### Finding the pressure that gives Al2NiRh (P4/mmm) a chosen lattice parameter c

This search uses PBE in GPAW 26.7.0 to find the pressure at which Al2NiRh (P4/mmm) reaches a lattice parameter c of 5.8260 Å within 0.0030 Å. The available settings are 0, 1.5, 3, 4.5 and 6 GPa. Any answer therefore has to be one of these values.

The first run, at 1.5 GPa, gives 5.8563 Å. The result so far is too high. Since pressure usually shortens the lattice parameters, the next setting should lie on the side that corrects this, so we ran 3 GPa, which gave 5.8402 Å.

The last two runs define a straight line, and it meets the target at about 4.3 GPa. Since 4.5 GPa is the nearest setting we can use, we run there and find 5.8247 Å. This meets the target within the tolerance, and the search stops here. All together, three runs were made.

For reference, all of these runs are collected in the following table, in the order they were carried out.

| pressure (GPa) | c (Å) |
|---|---|
| 1.5 | 5.8563 |
| 3 | 5.8402 |
| 4.5 | 5.8247 |